Which of 11 crystals with the fluorite structure has a density of 7.674 g/cm³, to within 0.200 g/cm³? The density is calculated with r2SCAN+rVV10 in VASP 6.6.1, one candidate at a time.

Each candidate's mean atomic mass is available in advance, and the values are set out below.

```
candidate  mean atomic mass (u)
CoCl2                      43.3
NiSi2                      38.3
CdF2                       50.1
HfO2                       70.2
ZrS2                       51.8
CoGe2                      68.1
SrF2                       41.9
BiO2                       80.3
TiO2                       26.6
ZrO2                       41.1
CeO2                       57.4
```

Earlier results for crystals with the fluorite structure show that those with a higher mean atomic mass mostly have a higher density. We use this to guide the choice.

The first candidate is HfO2, whose density comes out at 11.019 g/cm³. To bring the value down, we move to CdF2, whose mean atomic mass of 50.1 u is lower. Its result is 6.407 g/cm³. The straight line through the last pair of results reaches the target at a mean atomic mass of about 55.6 u. We therefore take CeO2, whose mean atomic mass is 57.4 u, and find 7.172 g/cm³. Drawing a straight line through the two most recent results, we expect the target near a mean atomic mass of 62.2 u. The closest remaining candidate is CoGe2, at 68.1 u, which yields 7.813 g/cm³. This is the crystal that meets the target of 7.674 g/cm³, and we stop after four runs.